### Target lattice parameter a: candidates from crystals of space group R3 that contain oxygen

Which of these 10 crystals of space group R3 that contain oxygen comes to a lattice parameter a of 5.312 Å within 0.010 Å? Candidates are taken one at a time, with WC calculations in GPAW.

The mean atomic mass is available for all the candidates, as follows.

<table>
<tr><th>candidate</th><th>mean atomic mass (u)</th></tr>
<tr><td>HfZn2SnO6</td><td>52</td></tr>
<tr><td>ScIn3O6</td><td>49</td></tr>
<tr><td>Li2TaNbO6</td><td>38</td></tr>
<tr><td>HfZn2GeO6</td><td>48</td></tr>
<tr><td>ScAlGa2O6</td><td>31</td></tr>
<tr><td>ScGa2InO6</td><td>40</td></tr>
<tr><td>Na2TaNbO6</td><td>42</td></tr>
<tr><td>Li2NbBiO6</td><td>41</td></tr>
<tr><td>ScGa3O6</td><td>35</td></tr>
<tr><td>ScAlGaInO6</td><td>35</td></tr>
</table>

The choice is steered by earlier results for crystals of space group R3 that contain oxygen, in which mean atomic mass and lattice parameter a mostly rise together, a higher mean atomic mass going with a larger lattice parameter a.

First up is HfZn2GeO6, which gives 5.146 Å. Below target, hence a candidate with a higher mean atomic mass: HfZn2SnO6, with 52 u, giving 5.311 Å. This crystal meets the target of 5.312 Å, so no further candidates need checking.